Bismuth-doped crystals screened for a target substitution energy

One candidate at a time, r2SCAN+D3(BJ) calculations in VASP are used to find which of 13 bismuth-doped crystals reaches a substitution energy of 1.9 eV, to within 0.2 eV. Values of change in volume per atom for the candidates are known from earlier calculations and are given in the following table.

| candidate | crystal structure | defect | change in volume (%) |
|---|---|---|---|
| Ta2W2TeS7 | P3m1 | Bi-doped, cell of 36 atoms | 0.5 |
| PtTeS | P-3m1 | Bi-doped, cell of 24 atoms | 0.4 |
| ZrSnTe4 | P-3m1 | Bi-doped, cell of 24 atoms | 1.3 |
| HfTaTe4 | P-3m1 | Bi-doped, cell of 24 atoms | 2.9 |
| GeSn2Se6 | P-3m1 | Bi-doped, cell of 36 atoms | 0.9 |
| MoSnS4 | P-6m2 | Bi-doped, cell of 24 atoms | 1.4 |
| HfS3 | P2_1/m | Bi-doped, cell of 32 atoms | 2.8 |
| HgSe | P3_221 | Bi-doped, cell of 24 atoms | 2.2 |
| TiSnSeS3 | P3m1 | Bi-doped, cell of 24 atoms | 2.4 |
| Sb2Te2Se | R-3m | Bi-doped, cell of 35 atoms | 0.5 |
| TiMoSeS3 | P3m1 | Bi-doped, cell of 24 atoms | 3.7 |
| TaSe2 | R3m | Bi-doped, cell of 24 atoms | 0.9 |
| TiS2 | CdI2 type | Bi-doped, cell of 27 atoms | 3.6 |

The selection was guided by earlier results for bismuth-doped crystals, according to which those with a larger change in volume per atom mostly have a higher substitution energy. For Bi-doped TiS2, taken first, the substitution energy is found to be 5.0 eV. Above target, hence a candidate with a smaller change in volume per atom: Bi-doped MoSnS4 (change in volume per atom 1.4 %) gives 1.6 eV. Below target, hence a candidate with a larger change in volume per atom: Bi-doped HgSe (change in volume per atom 2.2 %) gives 1.3 eV. Departure from the rule of thumb at Bi-doped HgSe: the result moved away from the target. More than the change in volume per atom is involved. The search is continued. To raise the value, Bi-doped TiSnSeS3 is calculated (change in volume per atom 2.4 %, larger): 2.0 eV. This crystal is the one sought, and the search ends here.